Calculations with PBE in VASP 6.6.1 determine at which biaxial strain in the (001) plane the volume per atom of Ni3Cu3Sn2 (Amm2) reaches 13.56 Å³ within 0.02 Å³. Calculations are available only at -4.5, -3, -1.5 and 0 %.

At 0 %, the first run yields 13.73 Å³.

The result is too high. It is known that stretching a crystal usually gives it more volume, which points to −1.5 %. The run at −1.5 % gives 13.55 Å³. The result matches the target of 13.56 Å³ within tolerance, and no further runs are needed.